This search looks for the biaxial strain in the (100) plane at which the volume per atom of NiPd2PtGe4 (Pm) comes to 14.925 Å³, within 0.040 Å³. Each run uses PBEsol in the unnamed code. Only the values -3, -1.5, 0, +1.5 and +3 % can be sampled in the calculations.

At +1.5 %, the first run gives 15.493 Å³. The last value was too high. It is known that stretching a crystal usually gives it more volume. This points to 0 % as the next setting. The run gave 15.273 Å³. A linear estimate from the last two runs puts the target near -2.4 %. The closest setting is -3 %. It gives 14.902 Å³. This result lies close enough to the target of 14.925 Å³. The search stops after three runs.

All runs described above are listed below in the order they were made.

\begin{tabular}{lr}
\hline
strain (\%) & volume per atom (Å³) \\
\hline
1.5 & 15.493 \\
0 & 15.273 \\
-3 & 14.902 \\
\hline
\end{tabular}